To find the pressure at which the mean nearest-neighbour distance of ScZrNi3Ru3 (P-4m2) is 2.6039 Å, within 0.0020 Å, I ran a series of calculations with LDA in VASP. Bear in mind that the calculations can be set up at 0, 2.5, 5 and 7.5 GPa and at no other settings.

The first setting was 0 GPa, with a result of 2.6240 Å. The value so far was too high, and since pressure usually brings the atoms closer together, the next setting had to lie on the side that corrects this. I chose 5 GPa, which gave 2.6035 Å. Since this lies within the tolerance, the search was complete after two runs.